## Among crystals of space group R3m, a crystal with the wanted minimum optical phonon frequency

The minimum optical phonon frequency of 12 crystals of space group R3m is calculated one by one with PBEsol+D3(BJ) in SIESTA until one comes within 2.00 cm⁻¹ of 80.80 cm⁻¹.

The mean atomic mass of each candidate is already known and is listed below.

```
candidate,mean atomic mass (u)
Bi3Sb,187.2
Al2SbAs,62.7
MgGeN2,31.2
AlHgAsSe,95.4
Al2AsP,40.0
GaBSbP,58.3
Ga2TeSe,86.5
AlBSbP,47.6
InBSbP,69.6
GaHgSbSe,117.8
GaInSe2,85.6
GaHgSbS,106.0
```

Since earlier results for crystals of space group R3m show that those with a higher mean atomic mass mostly have a lower minimum optical phonon frequency, the mean atomic mass of each candidate offered a guide to where its minimum optical phonon frequency would lie.

For the first candidate, InBSbP, the calculated minimum optical phonon frequency is 62.87 cm⁻¹. The result lies below the target. The next candidate therefore has a lower mean atomic mass: AlBSbP, at 47.6 u, which gives 93.11 cm⁻¹. A straight line through the last two results puts the target at a mean atomic mass of about 56.6 u. Of the candidates left, GaBSbP comes nearest (58.3 u), and it gives 80.66 cm⁻¹. With this, the search has found the crystal it was looking for after three runs.